At which pressure does the mean nearest-neighbour distance of AlGaB2N4 (P3m1) reach 1.7439 Å, within 0.0008 Å? Calculations with PBE+D3(BJ) in VASP answer this. We can run at 0, 2, 4 and 8 GPa and at no other setting.

A first calculation at 0 GPa yields 1.7488 Å.

The current value is too high. Pressure usually brings the atoms closer together, so 2 GPa is the next choice, and it gives 1.7442 Å. This lies close enough to the target of 1.7439 Å, and the search is complete after two runs.